Goal: find which of 11 crystals that contain oxygen has an effective hole mass of 1.772 mₑ, within 0.050 mₑ. Candidates are calculated one at a time with SCAN in VASP. Relaxation of the structures was done earlier, with r2SCAN.

For each candidate, the band gap from earlier calculations is listed below.

| candidate | structure | band gap (eV) |
|---|---|---|
| Ti2SnPb3O9 | Cm | 2.74 |
| ZrHfGe2O6 | Amm2 | 2.78 |
| LaHfNO2 | I2_12_12_1 | 2.84 |
| Sr2SiGeO6 | Pmma | 1.58 |
| ZrHf3O8 | P1 | 4.59 |
| KYHf2O6 | Amm2 | 4.50 |
| HfGa2MoO8 | Cm | 1.89 |
| Ca8BiAs3O2 | Amm2 | 1.48 |
| KLaHf2O6 | Amm2 | 4.03 |
| CaZr2PbO6 | I-42m | 3.65 |
| SiGeO4 | P-3m1 | 4.67 |

Among crystals that contain oxygen, a larger band gap has mostly gone with a larger effective hole mass in earlier results, and the choice follows this. Starting with Ca8BiAs3O2, we obtain an effective hole mass of 0.323 mₑ. Since the value is too low, we pick CaZr2PbO6, whose band gap is larger at 3.65 eV. The result is 1.356 mₑ. A straight line through the last two results meets the target at a band gap of about 4.52 eV, so we calculate KYHf2O6, the nearest remaining at 4.50 eV, and get 1.577 mₑ. This is too low, so next is a crystal with a larger band gap: SiGeO4, with 4.67 eV. It gives 1.940 mₑ. Since the value is too high, we pick ZrHf3O8, whose band gap is smaller at 4.59 eV. The result is 1.883 mₑ. The search has ended without a match. The results so far and the search rule put the wanted band gap between 4.50 eV and 4.59 eV, but no untried candidate falls in that range. The closest result came from ZrHf3O8, with 1.883 mₑ.